### Search for the pressure at which BeTe (NiAs type) reaches a set volume per atom

Aim: the pressure that brings the volume per atom of BeTe (NiAs type) to 17.82 Å³, within 0.20 Å³. Method: SCAN in VASP. The protocol allows runs at 0, 5, 10 and 20 GPa and at no other settings.

Run 1 is at 0 GPa. It gives 19.10 Å³.

The result so far is too high. Since pressure lowers the volume per atom, I move to 10 GPa, which gives 17.04 Å³.

A straight line through the last two runs reaches the target at about 6.2 GPa. The nearest available setting is 5 GPa, which gives 17.92 Å³.

With this the target is met, and I close the search after three runs.